Which biaxial strain in the (11-20) plane brings the volume per atom of BP (wurtzite) to 11.73 Å³, within 0.02 Å³? Calculations with MACE-MPA-0+D3(BJ), carried out in MACE, settle this. Calculations can be run only at the settings 0, +0.8, +1.6 and +2.4 %.

The first run, at 0 %, gives 11.43 Å³. The current value is too low. Since stretching a crystal usually gives it more volume, the setting should move accordingly. The next run uses +0.8 %. Its value is 11.57 Å³. The last two runs define a straight line. It meets the target at roughly +1.71 %, so the next run is at +1.6 %. The value is 11.72 Å³. This lies within the tolerance. The search ends here.

The following table gathers the runs just described. Their order is the order of execution.

| strain (%) | volume per atom (Å³) |
|---|---|
| 0 | 11.43 |
| 0.8 | 11.57 |
| 1.6 | 11.72 |